A target estimated Vickers hardness among crystals that contain aluminium

Which of 11 crystals that contain aluminium has an estimated Vickers hardness of 4.25 GPa, within 0.10 GPa? We calculate the estimated Vickers hardness for one candidate at a time with PET-MAD-S 1.6 in UPET. The table below lists the formation energy of each candidate from earlier calculations.

```
candidate	structure	formation energy (eV/atom)
AlGaInSb3	Cm	-0.235
AlGa5As3P2N	Pm	-0.387
AlGa6InSb6As2	Imm2	-0.244
AlGa2InSb4	P3m1	-0.217
AlInSbP	Pmm2	-0.322
AlIn3Sb2As2	R3m	-0.301
Al3Ga2InSb4P2	C2	-0.316
Al5InP6	Pmm2	-0.669
Al2GaIn2N5	Cm	-0.794
Al2GaSb2As	Cm	-0.337
Al2GaAs2P	I-4m2	-0.591
```

Earlier results for crystals that contain aluminium suggest a rule. Those with a higher formation energy mostly show a lower estimated Vickers hardness, and this steers the choice.

Starting with Al2GaIn2N5, we get 14.11 GPa. This is too high, so the next candidate has a higher formation energy: AlGaInSb3, with −0.235 eV/atom. It gives 3.85 GPa. A straight line through the last two results puts the target at a formation energy of about −0.257 eV/atom. Of those left, AlGa6InSb6As2 comes nearest (−0.244 eV/atom), and it gives 4.24 GPa. With this result the target of 4.25 GPa is met, and the search among the crystals is complete.